We want the biaxial strain in the (0001) plane at which AlGaIn2O6 (P-6m2) has a minimum direct gap of 3.02 eV, to within 0.01 eV, and we find it with r2SCAN calculations in VASP. For the geometry, an earlier relaxation with PBEsol was used. Results can be obtained for -2.25, -1.5, -0.75 and 0 % and nothing in between.

At 0 %, the first calculation comes out at 2.82 eV.
The opening run sat at one end of the range of settings, and its value was too low. With only one direction left to explore, we move to −0.75 %, which produces 2.88 eV.
Drawing a straight line through the last two results puts the target near −2.50 %. We take −2.25 %, the closest setting on offer, and get 3.02 eV.
This is close enough to the target of 3.02 eV, and the search stops.